# The band gap of crystals of space group Pmm2 that contain oxygen: finding a suitable crystal

In this exercise, the band gap of 15 crystals of space group Pmm2 that contain oxygen is calculated candidate by candidate with PBEsol in the unnamed plane-wave code, until one is found at 4.341 eV within 0.100 eV.

Earlier calculations provide the formation energy for every candidate. These values are collected below.

| candidate | formation energy (eV/atom) |
|---|---|
| TaSn2SbO6 | -1.5395 |
| HfSnPb2O6 | -2.0075 |
| TiSnPb2O6 | -1.9097 |
| ZrPbBi2O6 | -1.6782 |
| Zr4SO7 | -3.1570 |
| Ba2VCoO6 | -2.3449 |
| CaZrTiPbO6 | -2.8372 |
| Hf3SiGe2Sn2O16 | -2.4256 |
| ZrHf3O8 | -3.5146 |
| SrHfTiSnO6 | -2.8698 |
| InCuSn2O6 | -1.1926 |
| TaAlPb2O6 | -2.2675 |
| LaTaPb2O6 | -2.2626 |
| ZrSnPb2O6 | -1.9874 |
| Ba2HfTiO6 | -3.3177 |

Since earlier results for crystals of space group Pmm2 that contain oxygen show that a higher formation energy mostly accompanies a smaller band gap, we let the formation energy guide the choice. The first candidate is TaAlPb2O6. Its band gap comes out as 1.500 eV. Since the value is too low, the next candidate should have a lower formation energy. We choose Ba2HfTiO6 (-3.3177 eV/atom), which gives 2.425 eV. The value lies below the target, which points to a crystal with a lower formation energy. For ZrHf3O8, with -3.5146 eV/atom, the result is 4.382 eV. The value is within the tolerance of the target, and this crystal is the one sought.